Problem: find the biaxial strain in the (010) plane for which the calculated density of states near the Fermi level of PtIr7 (Cmmm) lies within 0.008 states/eV per atom of 1.043 states/eV per atom. Method: PBEsol, in FLEUR MaX-R8.1. These calculations start from structures that had already been relaxed with r2SCAN. Only the following settings are available for runs: -2.4, -1.2, 0, +1.2 and +2.4 %.

The first run, at 0 %, gives 1.003 states/eV per atom. We are below the target and do not yet know in which direction the value rises, so a second run is made at +2.4 %. It yields 1.098 states/eV per atom.

If the value changes linearly, the target lies at about +1.0 %. So we take +1.2 %, the nearest setting, and find 1.047 states/eV per atom. The value falls within the tolerance, so no further runs are needed. In all, the search took three runs.